## Finding a target density among crystals of space group Imma

Target density: 5.9 g/cm³, within 0.1 g/cm³. Candidates: 11 crystals of space group Imma. Calculated one by one, PET-OMAD-S, UPET 0.3.1. Mean atomic mass is already known for every candidate. Listed below.

```
candidate  mean atomic mass (u)
Ge2SiN4                   32.77
LaGaSe3                   89.11
WS3                       70.00
TiVRe                     95.01
HfWS4                     81.76
PtSnS4                    73.67
Si2GeN4                   26.40
HfSnSe4                  102.18
WO3                       57.96
BaIn2                    122.32
WSe3                     105.19
```

Among crystals of space group Imma, earlier results link a higher mean atomic mass to a higher density in most cases. The choice follows this.

Began with HfWS4, which gives 7.2 g/cm³.

The value is too high. With a lower mean atomic mass of 57.96 u, WO3 is next and gives 7.1 g/cm³.

Over target, so lower mean atomic mass next. Candidate Ge2SiN4, mean atomic mass 32.77 u. Result: 5.8 g/cm³.

So this crystal meets the target of 5.9 g/cm³. Search finished after three runs.